**Determination of the biaxial strain in the (10-10) plane that yields a target density in In3NiAg (P3m1)**

The question addressed here is at which biaxial strain in the (10-10) plane the density of In3NiAg (P3m1) reaches 8.60 g/cm³, within 0.01 g/cm³. It is answered by PET-MAD-S 1.6 calculations in UPET. Only the settings -0.5, 0, +0.5 and +1 % are accessible to the calculations.

The search begins at 0 %, where the value is 8.56 g/cm³.

The current value is too low. It is known that stretching a crystal usually lowers its density. The search therefore moves to -0.5 %, which yields 8.60 g/cm³.

This run satisfies the target of 8.60 g/cm³: -0.5 % gives 8.60 g/cm³. The search required two runs.